Choice of the pressure for a prescribed lattice parameter a of IrMoSiGe (Pmm2)

Calculations with r2SCAN (VASP 6.6.1) are used to find the pressure that brings the lattice parameter a of IrMoSiGe (Pmm2) to 3.0195 Å, within 0.0020 Å. Calculations are available only at the following settings: 0, 3, 6 and 9 GPa.

At 0 GPa, the initial calculation yields 3.0330 Å. The result so far is too high. Given that pressure usually shortens the lattice parameters, 6 GPa is chosen next and yields 3.0072 Å. Taking the last two results as linear gives about 3.1 GPa for the target. The nearest available setting is 3 GPa, with 3.0197 Å. This meets the target of 3.0195 Å within tolerance, and the search stops.